Question: which of these 12 films that contain magnesium reaches a work function of 5.973 eV, within 0.070 eV? We answer it with PBEsol in the unnamed plane-wave code, one candidate per run. Earlier calculations give the mean nearest-neighbour distance of each candidate. The table lists them.

```
candidate          crystal structure                     film  mean nearest-neighbour distance (Å)
MgZnSe2(10-10)                  R-3m                    4.4 Å                                 2.46
Mg5Zn10Te9O6(100)                  –   11 Å, O at the surface                                 2.19
Mg2Si(311)              antifluorite                   11.4 Å                                 2.61
MgZnO2(100)                     Cmmm                   11.6 Å                                 1.91
MgNi2Sn(110)                 Heusler                   10.8 Å                                 2.58
MgAl5(010)                         –   7 Å, Al at the surface                                 2.79
Mg2Ge(311)              antifluorite                    5.8 Å                                 2.57
Mg3CoO4(110)                       –  12 Å, Co at the surface                                 2.06
MgGeN2(10-10)                   R-3m                    3.4 Å                                 1.98
MgZn2Al3(010)                      –   7 Å, Zn at the surface                                 2.71
Mg2AgHg3(001)                      –  14 Å, Ag at the surface                                 2.85
LiMgBi(110)             half-Heusler                   11.4 Å                                 2.79
```

Among films that contain magnesium, the work function is mostly smaller where the mean nearest-neighbour distance is larger. This is known from earlier results. We choose candidates with it in mind. The search begins with Mg2Ge(311), which gives 4.229 eV. Too low. We move to a smaller mean nearest-neighbour distance and choose MgZnO2(100), whose mean nearest-neighbour distance is 1.91 Å. The result is 5.977 eV. So this crystal is the one we wanted. We stop.